## The share of In replaced by Ga at which In4AsP3 (Amm2) attains a chosen lattice parameter a

The aim here is to find the share of In replaced by Ga at which In4AsP3 (Amm2) has a lattice parameter a of 3.89 Å to within 0.02 Å. We address this with PET-MAD-S 1.6 in UPET 0.3.1. Runs are available at 0, 25, 50, 75 and 100 % and at no other settings.

The first run, at 50 %, gives 4.04 Å. This is too high. We needed a second point to see which direction helps and chose 25 %, which gives 4.12 Å.

The linear estimate based on the last two runs is about 97 %. Running at 100 %, the nearest setting on offer, gives 3.89 Å. This is within the tolerance of the target value, so the search ends here after three runs.